Out of 12 point defects in crystals that contain oxygen, we want the one with a change in volume per atom of 24.863 %, within 0.300 %. Candidates are calculated in turn with MACE-MPA-0+D3(BJ), using MACE.

The table shows the distance to the site's neighbours of every candidate, taken from earlier calculations.

<table>
<tr><th>candidate</th><th>crystal structure</th><th>defect</th><th>mean distance to neighbours (Å)</th></tr>
<tr><td>Mg2CdO3</td><td>C2/m</td><td>16.7% P</td><td>2.652</td></tr>
<tr><td>Zn2In2CdO6</td><td>R3m</td><td>25% Ga</td><td>1.973</td></tr>
<tr><td>Zr2TiSiO8</td><td>I-4m2</td><td>V-doped, cell of 36 atoms</td><td>2.202</td></tr>
<tr><td>Ba2LaNbO6</td><td>C2/m</td><td>S-doped, cell of 40 atoms</td><td>2.450</td></tr>
<tr><td>HgO</td><td>Pnma</td><td>Ga-doped, cell of 32 atoms</td><td>1.873</td></tr>
<tr><td>AlPO4</td><td>C222_1</td><td>Si-doped, cell of 24 atoms</td><td>1.634</td></tr>
<tr><td>La2Lu2Y2O9</td><td>P3m1</td><td>N-doped, cell of 45 atoms</td><td>2.247</td></tr>
<tr><td>Bi2SiO5</td><td>Cmc2_1</td><td>Ge-doped, cell of 32 atoms</td><td>2.145</td></tr>
<tr><td>MgZn4CdO6</td><td>P3m1</td><td>N-doped, cell of 36 atoms</td><td>1.961</td></tr>
<tr><td>Na6S5O</td><td>P3</td><td>Sr-doped, cell of 36 atoms</td><td>2.416</td></tr>
<tr><td>SnO2</td><td>P4_2/mnm</td><td>Mo-doped, cell of 24 atoms</td><td>2.069</td></tr>
<tr><td>ZrHfTi2O8</td><td>Cmm2</td><td>Cl-doped, cell of 24 atoms</td><td>2.485</td></tr>
</table>

In earlier results for point defects in crystals that contain oxygen, the change in volume per atom was mostly larger where the distance to the site's neighbours was larger. This tells us which candidate to try next.

We start with Ga-doped HgO: -1.790 %. Too low, which points to a larger distance to the site's neighbours. Mg2CdO3 with 16.7% P, at 2.652 Å, gives 24.708 %. Mg2CdO3 with 16.7% P gives 24.708 %, close enough to 24.863 %, and we stop after two runs.